Runs with PBE in SIESTA search for the pressure that brings the maximum atomic spin moment of CrWCN (I-4m2) to 2.208 μB, within 0.004 μB. All crystals were relaxed with PBEsol first. Runs are possible only at 0, 2, 4 and 6 GPa.

Run one: 0 GPa, giving 2.240 μB. Already at an end of the range, the first run gave a value that is too high. That leaves settings on one side only. Next is 2 GPa, which gives 2.211 μB. This lies within the tolerance. Done in two runs.